Suppose we need a crystal with a minimum direct gap of 0.412 eV, within 0.040 eV, from a set of 13 crystals of space group Pm. Calculations with r2SCAN+rVV10 in VASP 6.6.1 are done for one candidate after another.

Earlier calculations give the volume per atom for every candidate, as listed in the following table.

| candidate | volume per atom (Å³) |
|---|---|
| Ge8Te3Se4S | 25.2 |
| W4Te7Se | 25.2 |
| Ge3PbS4 | 22.1 |
| Sn2SeS3 | 23.9 |
| Sn4TeSeS2 | 27.5 |
| Ga4Tl4Se7S | 27.1 |
| Bi3SbTe4Se2 | 32.6 |
| Mo4TeSe3S4 | 20.1 |
| ZrHfSe2S2 | 24.0 |
| Sn4Te2SeS | 29.3 |
| Sn4TeSe3 | 28.5 |
| Ga6Sb3As2P | 25.0 |
| SnSeS | 24.7 |

Earlier results for crystals of space group Pm show that those with a larger volume per atom mostly have a smaller minimum direct gap. This guides the choice of the next candidate.

We begin with W4Te7Se, which gives 0.941 eV. Since the result is too high, we move to Sn4Te2SeS, whose volume per atom of 29.3 Å³ is larger. Its result is 0.485 eV. The result is too high. Following the rule of thumb, we pick Bi3SbTe4Se2, which has a larger volume per atom of 32.6 Å³, and obtain 0.429 eV. That settles the search: this crystal is the one that was looked for.